# Finding the thickness of a film with (010) faces that gives Na2CdSnSe4 (C2/m) a chosen mean nearest-neighbour distance

For Na2CdSnSe4 (C2/m), we search for the thickness of a film with (010) faces that brings the mean nearest-neighbour distance to 2.709 Å, allowing a deviation of 0.002 Å. All runs use PET-OMat-S in UPET 0.3.1. Only the following settings are available for runs: 4, 6, 8 and 9.9 Å.

Starting at 8 Å, we find 2.689 Å.
Too low, but a single point says nothing about the slope. We therefore run at 6 Å, which gives 2.681 Å.
The last step went the wrong way, so we try 9.9 Å, on the other side. This gives 2.710 Å.
We have reached the target of 2.709 Å within the tolerance, which ends the search.

The runs discussed so far are summarised below, in the sequence in which they were performed.

```
thickness (Å)	mean nearest-neighbour distance (Å)
8	2.689
6	2.681
9.9	2.710
```